## Finding a crystal with a chosen maximum zone-centre phonon frequency without LO shift among crystals that contain zirconium

The question is which of 11 crystals that contain zirconium has a maximum zone-centre phonon frequency without LO shift of 492.43 cm⁻¹, to within 20.00 cm⁻¹. To answer it, we calculate the maximum zone-centre phonon frequency without LO shift candidate by candidate, using SevenNet-0 in SevenNet 0.13.0. From earlier calculations we already know the volume per atom of each candidate. Here they are:

| candidate | volume per atom (Å³) |
|---|---|
| Zr3PtSi4 (Pm) | 17.38 |
| ZrNiO3 (R-3) | 11.77 |
| Sr2ZrTiS6 (P-3m1) | 24.32 |
| ZrHfRe2Si2 (P-62m) | 16.12 |
| Zr3Hf (P-6m2) | 23.23 |
| ZrHfPb2O6 (P4mm) | 14.88 |
| SrZr2PbO6 (I-42m) | 14.51 |
| Zr3Ni2RuSi3 (P3m1) | 17.35 |
| Zr3Hf2O10 (C2/m) | 11.18 |
| BaSrZr2O6 (Pmm2) | 15.13 |
| MgZr3 (Pm-3n) | 22.69 |

Earlier results tell us something useful about crystals that contain zirconium: when the volume per atom is larger, the maximum zone-centre phonon frequency without LO shift is mostly lower. This guides which candidate we pick.

The first candidate is ZrHfPb2O6, which gives 751.44 cm⁻¹. The value is above the target. We move to a larger volume per atom and pick MgZr3, with 22.69 Å³, which gives 220.64 cm⁻¹. A straight line through the last two results puts the target at a volume per atom of about 18.69 Å³. Of the crystals left, Zr3PtSi4 comes nearest, with 17.38 Å³, and it gives 373.86 cm⁻¹. To bring the value up, we go to a crystal with a smaller volume per atom: BaSrZr2O6, at 15.13 Å³. This gives 733.75 cm⁻¹. With a straight line through the last two results, the target should be at a volume per atom of about 16.64 Å³. Nearest to that among the rest is ZrHfRe2Si2, at 16.12 Å³, which gives 446.64 cm⁻¹. This search ends without finding the crystal we wanted. According to the results so far and the rule we used to choose candidates, its volume per atom should lie between 15.13 Å³ and 16.12 Å³. None of the untried candidates has a volume per atom in that range. Over all five runs, the closest result was the one for ZrHfRe2Si2, at 446.64 cm⁻¹.